This page records a search for the biaxial strain in the (0001) plane at which the mean nearest-neighbour distance of SiSn7 (P3m1) comes to 2.727 Å, with a tolerance of 0.002 Å. All runs use r2SCAN in GPAW. Only the settings -1.5, -0.75, 0, +0.75 and +1.5 % are available for runs.

At 0 %, the first value obtained is 2.748 Å.

The current value is too high. It is known that stretching a crystal usually moves its atoms apart, so -1.5 % is the sensible next step. The run at -1.5 % gives 2.728 Å. This meets the target of 2.727 Å within the tolerance, so no further runs are needed.